To find the crystal among 12 crystals of space group Ama2 whose formation energy is -2.636 eV/atom, within 0.090 eV/atom, the candidates were calculated one by one with the unnamed code at the r2SCAN level. The table below gives the mean nearest-neighbour distance for each candidate, taken from earlier calculations.

```
candidate	mean nearest-neighbour distance (Å)
HfNbN2	2.228
Al2SnO4	1.804
ZnSiP2	2.253
CdCu2SiSe4	2.368
CdCu2SiS4	2.214
NbV2As	2.488
LiTaInP3	2.457
Al2PbO4	1.830
Hf3TaSiGe	2.701
Li2HgSiSe4	2.384
CdCu2SiO4	1.813
TiZnCu2Se2S2	2.322
```

The choice of candidates was guided by earlier results for crystals of space group Ama2, which show that those with a larger mean nearest-neighbour distance mostly have a higher formation energy as well. Starting with LiTaInP3, the formation energy comes out as -0.278 eV/atom. The result is too high, which points to a smaller mean nearest-neighbour distance. The next candidate is therefore Al2SnO4, with a mean nearest-neighbour distance of 1.804 Å, and it gives -2.684 eV/atom. Since this result lies within the tolerance, this crystal is the one being looked for, and the search was complete after two runs.